The biaxial strain in the (0001) plane at which Hf5CuSn3 (P6_3/mcm) has the wanted density

Which biaxial strain in the (0001) plane puts the density of Hf5CuSn3 (P6_3/mcm) at 11.813 g/cm³, within 0.030 g/cm³? Calculations with PBEsol in the unnamed plane-wave code settle it. Runs are only available at -1, 0, +1 and +2 %.

At 0 % the result is 12.153 g/cm³. So far the result is too high. Because stretching a crystal usually lowers its density, the setting moves to +2 %, which gives 11.801 g/cm³. That is within the tolerance, so the search stops here.